**Minimum optical phonon frequency of Cs2SnCl6 (Fm-3m) as a function of biaxial strain in the (110) plane**

Using PBE in the unnamed plane-wave code, I searched for the biaxial strain in the (110) plane at which Cs2SnCl6 (Fm-3m) has a minimum optical phonon frequency of 26 cm⁻¹, within 1 cm⁻¹. Calculations are possible at -3, -2, -1 and 0 % only, and at no other setting.

The first run, at 0 %, gives 37 cm⁻¹. The first run was at an extreme setting and gave a value that was too high. Only settings on one side of it remain, so I continued with -1 %, which gives 35 cm⁻¹. Not yet far enough, though in the right direction. At -2 % the result is 30 cm⁻¹. The linear estimate from the last two runs is about -2.8 %. I used -3 %, the nearest setting available, and it gives 26 cm⁻¹. I accepted this value, since it lies within the tolerance, and made no further runs.

The following table repeats each run described above, in the sequence in which it was made.

```
strain (%)  min. optical phonon at Γ (cm⁻¹)
0                                        37
-1                                       35
-2                                       30
-3                                       26
```